Among 9 crystals of four elements, we search for one whose maximum atomic spin moment equals 3.1 μB to within 0.1 μB. Each candidate is calculated in turn with PBE in SIESTA. The crystal structures entering these calculations had been relaxed with PBE+D3(BJ) in a prior step.

The density of states near the Fermi level of every candidate is already known from earlier calculations and is collected below.

| candidate | structure | DOS within 0.2 eV of the Fermi level (states/eV per atom) |
|---|---|---|
| HfVSe3S | Pm | 0.46 |
| VAgP2Se6 | C2 | 0.47 |
| CrMoGe2Te6 | R3 | 0.34 |
| TiVSe3S | Pm | 0.50 |
| VPd2Te4Se2 | P3m1 | 0.60 |
| NbVSe2S2 | P3m1 | 0.61 |
| ReMoSe2S2 | P-6m2 | 0.51 |
| VSnSe3S | Pm | 0.51 |
| ZrVSe2S2 | P-3m1 | 0.42 |

Earlier results give a useful pointer here: among crystals of four elements, those with a higher density of states near the Fermi level tend, in most cases, to have a smaller maximum atomic spin moment.

The first candidate is TiVSe3S, and its maximum atomic spin moment comes out as 1.0 μB. This is too low, so a crystal with a lower density of states near the Fermi level is chosen next: CrMoGe2Te6, with a density of states near the Fermi level of 0.34 states/eV per atom. It gives 3.1 μB. Since this result falls within the tolerance, this is the crystal that was sought, found after two runs.